Target: a pressure of −0.8 GPa for NaF (rock salt), within 0.2 GPa. Parameter: volume per atom. Method: PBE+D4 in the unnamed plane-wave code. Only the settings 12.288, 12.623, 12.792 and 13.056 Å³ can be run.

The search starts at 12.792 Å³, with a result of 0.0 GPa.

Given that the present value is too high and that a smaller volume means a higher pressure, the appropriate next setting is 13.056 Å³. It gives −0.9 GPa. The result is within the tolerance, so no further runs are needed. Total: two runs.